# The minimum optical phonon frequency of crystals of four elements: finding a suitable crystal

Our task is to find, among 8 crystals of four elements, a crystal whose minimum optical phonon frequency equals 79.1 cm⁻¹ within 2.0 cm⁻¹. Calculations with PBEsol in VASP are carried out for one candidate at a time. We begin from the values of bulk modulus found in earlier calculations, which are given for each candidate in the table.

\begin{tabular}{lr}
\hline
candidate & bulk modulus (GPa) \\
\hline
Y2ScGaN4 (R3m) & 186.18 \\
Y2ScAlN4 (P2/m) & 188.83 \\
Na3CaYSe4 (P-43m) & 35.77 \\
Li2Ag2BrCl3 (R3m) & 40.21 \\
Al8Sb4As3P (C2) & 63.77 \\
LaSc2S4Br (P4/mmm) & 57.21 \\
Bi3SbTe3S3 (Cm) & 25.67 \\
AlGaInP3 (Cm) & 78.97 \\
\hline
\end{tabular}

Among crystals of four elements, a higher bulk modulus has mostly gone together with a higher minimum optical phonon frequency in earlier results. We use this tendency to choose among the candidates.

1. The first candidate is Na3CaYSe4. Its minimum optical phonon frequency comes out as 40.8 cm⁻¹.
2. The value lies below the target, which points to a crystal with a higher bulk modulus. For Y2ScGaN4, with 186.18 GPa, the result is 77.9 cm⁻¹.

This meets the requirement, and the search is complete after two runs.